I want to know at what pressure the minimum direct gap of AlIn5N6 (Cm) comes to 1.213 eV, within 0.010 eV, and I determine this from HSE06@PBE calculations run in GPAW 26.7.0. Structural relaxation was done separately, with PBEsol, before the calculations reported here. Runs are available only at 0, 2.5, 5, 7.5 and 10 GPa.

Starting point: 0 GPa, with a result of 1.098 eV. I began at one end of the available settings. The value was too low, so the only settings left to try were on one side, and I continued with 2.5 GPa. It gave 1.172 eV.

From the last two runs, a linear estimate points to about 3.9 GPa, so I chose 5 GPa as the nearest available setting. It gives 1.236 eV. I have to report that none of the settings fits. 2.5 GPa and 5 GPa are neighbours and bracket 1.213 eV, but both are outside tolerance. Of the two, 5 GPa is closer at 1.236 eV. A linear estimate between them gives about 4.1 GPa.